**Searching among crystals that contain titanium for a target Debye temperature**

We search 11 crystals that contain titanium for one with a Debye temperature of 431.5 K to within 5.0 K. Candidates are calculated one after another using MACE-MPA-0 in MACE. The table below lists the known mean atomic mass of every candidate.

<table>
<tr><th>candidate</th><th>mean atomic mass (u)</th></tr>
<tr><td>TiAlCuAg (P4mm)</td><td>61.57</td></tr>
<tr><td>K2TiO3 (Immm)</td><td>29.01</td></tr>
<tr><td>Ti3Be2Ga (P-3m1)</td><td>38.56</td></tr>
<tr><td>Ti2MnAl2FePd2 (P-4m2)</td><td>59.17</td></tr>
<tr><td>Ti3Al2Mo (P-3m1)</td><td>48.92</td></tr>
<tr><td>TiMoN (I-4m2)</td><td>52.61</td></tr>
<tr><td>TiTa2Ru3 (P4/mmm)</td><td>118.83</td></tr>
<tr><td>NaTiTa2O6 (Fm-3m)</td><td>52.88</td></tr>
<tr><td>Hf3TiNi4Si4 (P-43m)</td><td>77.54</td></tr>
<tr><td>Ti2SiGe (Pmc2_1)</td><td>49.11</td></tr>
<tr><td>Ti4Ni3IrSi4 (Pm)</td><td>56.01</td></tr>
</table>

In crystals that contain titanium, as earlier results show, those with a higher mean atomic mass mostly have a lower Debye temperature. The search is directed accordingly.

The search begins with Ti3Al2Mo. Its Debye temperature is 465.9 K.

Since the result is too high, the next candidate should have a higher mean atomic mass. We choose TiAlCuAg, with 61.57 u, and obtain 365.2 K.

A linear estimate from the last two results places the target near a mean atomic mass of 53.24 u. The closest remaining candidate is NaTiTa2O6 (52.88 u), which yields 433.7 K.

With 433.7 K, NaTiTa2O6 meets the target, so three runs were needed in total.